The search concerns 12 crystals of the NiAs type. The aim is to find one with an elastic constant C11 of 143.9 GPa ± 5.0 GPa, calculating the candidates one at a time with PET-OMAD-S in UPET.

The table lists the volume per atom of each candidate, taken from earlier calculations.

| candidate | volume per atom (Å³) |
|---|---|
| RhBi | 20.6 |
| CdS | 20.0 |
| CoBi | 18.0 |
| TiAs | 17.0 |
| CoSb | 16.3 |
| AlSb | 23.1 |
| AlRu | 13.8 |
| SrO | 16.5 |
| NiSb | 16.9 |
| TiS | 14.3 |
| NiS | 12.7 |
| CdTe | 27.4 |

In earlier results for crystals of the NiAs type, the volume per atom and the elastic constant C11 mostly move in opposite directions: a larger volume per atom comes with a lower elastic constant C11. The search uses this. AlSb is calculated first and gives an elastic constant C11 of 94.3 GPa. To raise the value, a candidate with a smaller volume per atom is taken: CoBi, at 18.0 Å³. The result is 171.9 GPa. A straight line through the last two results puts the target at a volume per atom of about 19.8 Å³. Of the remaining candidates, CdS is nearest, with 20.0 Å³. It gives 103.9 GPa. The search yields no result. By the rule of the search and the values obtained so far, the required volume per atom is between 18.0 Å³ and 20.0 Å³. The candidates not yet tried all fall outside this range. The closest value, 171.9 GPa, belongs to CoBi.